This brief seeks the strain along [100] under uniaxial stress that brings the density of Pt4Te2Se3S3 (Pm) to 9.39 g/cm³ within 0.01 g/cm³, using PBE+D3(BJ) in VASP 6.6.1. Calculations are restricted to 0, +1.5, +3 and +4.5 %, with no values in between.

Starting at 0 % gives 9.49 g/cm³.

With the result too high and given that stretching a crystal usually lowers its density, the search moves to +1.5 %: 9.39 g/cm³.

That is close enough to 9.39 g/cm³, and the search finishes here.